## Value of the share of Mg replaced by Ca for a chosen shear modulus in MgHgO2 (R-3m)

For MgHgO2 (R-3m), the share of Mg replaced by Ca is sought at which the shear modulus comes to 20.5 GPa within 0.5 GPa. The runs use HSE06 in the unnamed code. Calculations are available only at the following settings: 0, 33.3, 66.7 and 100 %.

At 66.7 %, the first run yields 23.4 GPa.
Since the value is too high and its trend unknown, a second run is made at 0 %. It yields 30.7 GPa.
A straight line through the last two runs reaches the target at about 93 %. The nearest available setting, 100 %, gives 20.4 GPa.
The target of 20.5 GPa is thus met within the tolerance, and the search stops here.